### Adjustment of biaxial strain in the (010) plane for a prescribed band gap of WSnO4 (Pnna)

The biaxial strain in the (010) plane at which the band gap of WSnO4 (Pnna) comes to 1.40 eV, within 0.05 eV, is sought. Calculations were performed with r2SCAN in VASP. No settings other than -2.4, -1.2, 0, +1.2 and +2.4 % were considered in the calculations.

At 0 %, the first run yields 1.29 eV. The result lies below the target. To find the direction, a second run is performed at −2.4 %, which yields 0.75 eV. The search is turned to the other side, to +1.2 %, because the last step went the wrong way. The result is 1.54 eV. Between the neighbouring settings 0 % and +1.2 % the result passes through the target 1.40 eV, but neither setting gives a value within the tolerance. A straight line through the two results meets the target at about +0.5 %. The closer setting is 0 %, with 1.29 eV.